## Screening films with (10-10) faces for surface energy

Among 9 films with (10-10) faces, one with a surface energy of 2.243 J/m², to within 0.060 J/m², is sought. Each candidate is calculated in turn with PBE in CP2K.

The table lists the mean nearest-neighbour distance of each candidate from earlier calculations.

```
candidate      crystal structure    film  mean nearest-neighbour distance (Å)
NbN(10-10)             NiAs type   7.7 Å                               2.1587
Sc(10-10)                    hcp  14.4 Å                               3.1657
TaN(10-10)                 P-62m  16.6 Å                               2.0820
HfN(10-10)             NiAs type  10.9 Å                               2.2210
TiMoN2(10-10)              P-3m1   9.8 Å                               2.0900
PtPb(10-10)            NiAs type   3.8 Å                               2.8286
AlN(10-10)              P6_3/mmc  11.4 Å                               1.8968
MoC(10-10)             NiAs type   7.5 Å                               2.1356
CuCl(10-10)             wurtzite   9.9 Å                               2.2910
```

Earlier results for films with (10-10) faces show that those with a larger mean nearest-neighbour distance mostly have a lower surface energy. This trend guided the choice of candidates.

The first candidate is Sc(10-10), with a surface energy of 1.211 J/m². Since the value is below the target, PtPb(10-10) is chosen for its smaller mean nearest-neighbour distance of 2.8286 Å. Its result is 0.672 J/m². Contrary to the rule, PtPb(10-10) leads away from the target. The mean nearest-neighbour distance alone does not decide the outcome, and the search continues. With the value too low, the next candidate is MoC(10-10), with a smaller mean nearest-neighbour distance (2.1356 Å). It yields 2.224 J/m². This crystal satisfies the target, and no further candidates are needed.